## Screening crystals that contain germanium for a target band gap

Target: a band gap of 6.472 eV, within 0.200 eV, among 11 crystals that contain germanium. Each candidate is calculated separately with HSE06 in VASP. These runs start from structures that PBE had already relaxed.

Known mean atomic mass for all candidates:

| candidate | structure | mean atomic mass (u) |
|---|---|---|
| Hf2GeO6 | C222 | 58.40 |
| ZrGe3O8 | C222 | 36.43 |
| SiGe5Sb8 | Pm | 97.52 |
| Ge5Te4S | Cm | 90.56 |
| Si5GeSn2 | Cmm2 | 56.31 |
| ZrHfTiGeO8 | I-4 | 43.18 |
| SiGeO4 | I-4 | 27.45 |
| Ge3SnSe4 | Cmmm | 81.56 |
| Ge4SN4O | Cm | 39.46 |
| GeSnTe2 | Pm | 111.63 |
| ZnIn6GeN8 | P3m1 | 58.69 |

Guide for the choice: in earlier results for crystals that contain germanium, those with a higher mean atomic mass mostly have a smaller band gap. Starting with Hf2GeO6, the calculated band gap is 5.876 eV. That's too low, so next is a crystal with a lower mean atomic mass: Si5GeSn2, at 56.31 u. It gives 0.712 eV. Against the rule of thumb, Si5GeSn2 moved away from the target. Mean atomic mass is a guide, not the whole story. Since the value falls short of the target, SiGeO4 is chosen next for its lower mean atomic mass of 27.45 u. Result: 6.507 eV. That matches the target of 6.472 eV, and the search is done after three runs.